**Solving for the share of Cl replaced by Br at which LiCl (rock salt) reaches a target longitudinal speed of sound**

Task: find the share of Cl replaced by Br that brings the longitudinal speed of sound of LiCl (rock salt) to 4.04 km/s. The result may deviate by 0.08 km/s. We compute with PBE in CP2K 2026.2. We can run the calculation at 0, 25, 50, 75 and 100 %, and at no other setting.

The first run is at 50 %. It gives 4.42 km/s. Too high. A single run cannot show the direction. The next run is at 0 %. It yields 5.51 km/s. The linear estimate from the last two runs is about 67 %. We run the nearest setting, 75 %. The result is 4.09 km/s. This is within the tolerance. The search ends.